We want to find the pressure at which TiAl2CoNi2 (Amm2) has a lattice parameter c of 8.9115 Å, give or take 0.0200 Å. To get there we run PBEsol calculations in SIESTA. Keep in mind that runs are possible only at 0, 4, 8 and 12 GPa, and at no other setting.

The first run is at 0 GPa, and it gives 8.9504 Å. The result is too high. It helps to recall that pressure usually shortens the lattice parameters. Following that, we try 8 GPa, which gives 8.7878 Å. Since the results at 0 GPa and 8 GPa fall on opposite sides of the target, we go to 4 GPa, between the two. That gives 8.8493 Å. No setting hits the target here. The neighbours 0 GPa and 4 GPa bracket 8.9115 Å, yet both miss by more than the tolerance. The nearest result comes from 0 GPa, at 8.9504 Å, and a straight line between the two puts the crossing near 1.5 GPa.